Matching a chosen electron affinity within films that contain phosphorus

Which of 11 films that contain phosphorus has an electron affinity of 1.34 eV, to within 0.10 eV? The electron affinity is calculated with PBEsol in GPAW 26.7.0, one candidate at a time.

Earlier calculations give the mean nearest-neighbour distance of each candidate, as listed below.

| candidate | crystal structure | film | mean nearest-neighbour distance (Å) |
|---|---|---|---|
| In3SbAsP(010) | Cm | 4.4 Å | 2.56 |
| Al2AsP(11-20) | P3m1 | 15.7 Å | 2.38 |
| BiP(11-20) | R3m | 6.1 Å | 2.58 |
| Al3AsP2(11-20) | P3m1 | 7.8 Å | 2.36 |
| ZnSnP2(110) | I-42d | 8.0 Å | 2.38 |
| Ba5P4(001) | Pnma | 8.4 Å | 2.92 |
| NaZnP(100) | P4/nmm | 12.0 Å | 2.58 |
| AlP(10-10) | wurtzite | 13.4 Å | 2.34 |
| AlIn4SbP4(100) | I-4 | 18.7 Å | 2.49 |
| CsKZn2P2(11-20) | – | 8 Å, Cs at the surface | 2.57 |
| MgGeAsP(11-20) | R3m | 4.0 Å | 2.35 |

In earlier results for films that contain phosphorus, the electron affinity was mostly smaller where the mean nearest-neighbour distance was larger. This rule, limited to films that contain phosphorus, informs the selection. For AlP(10-10), the first candidate, the electron affinity is 4.05 eV. That is too high, so next comes a crystal with a larger mean nearest-neighbour distance: Ba5P4(001), at 2.92 Å. It gives 1.34 eV. That result meets the target of 1.34 eV, and the search stops after two runs.